**FeNiB2 (Amm2): setting the density of states near the Fermi level by thickness of a film with (010) faces**

We want to know at what thickness of a film with (010) faces the density of states near the Fermi level of FeNiB2 (Amm2) comes to 0.630 states/eV per atom, give or take 0.010 states/eV per atom. To find out, we run PBE in SIESTA 5.4.2. Calculations are limited to this set: 4.4, 5.8, 7.3 and 8.7 Å.

Starting at 7.3 Å, we obtain 0.535 states/eV per atom. Since the value is too low and one run gives no direction, we try 4.4 Å next, which gives 0.714 states/eV per atom. Since the target falls between the runs at 4.4 Å and 7.3 Å, the next run is at 5.8 Å, between the two. The result is 0.625 states/eV per atom. The result lies within the tolerance, which completes the search.

The following table gives each run mentioned so far, in the order in which it was made.

```
thickness (Å)  DOS within 0.2 eV of the Fermi level (states/eV per atom)
7.3                                                                0.535
4.4                                                                0.714
5.8                                                                0.625
```